Reaching a set lattice parameter c in Si (Cmcm) by varying the pressure

The question is which pressure gives Si (Cmcm) a lattice parameter c of 12.402 Å, to within 0.020 Å. I answered it with PBE calculations in the unnamed code. Runs are only available at 0, 2, 4, 6 and 8 GPa.

First run at 0 GPa, result 12.750 Å.

Since pressure usually shortens the lattice parameters and the value so far is too high, 2 GPa is the next setting to try. It gives 12.625 Å.

Drawing a straight line through the last two results gives about 5.6 GPa. At 6 GPa, the closest setting, the result is 12.408 Å.

6 GPa does it, with 12.408 Å against the target of 12.402 Å. Total: three runs.

For reference, here are all the runs in the order they were made.

| pressure (GPa) | c (Å) |
|---|---|
| 0 | 12.750 |
| 2 | 12.625 |
| 6 | 12.408 |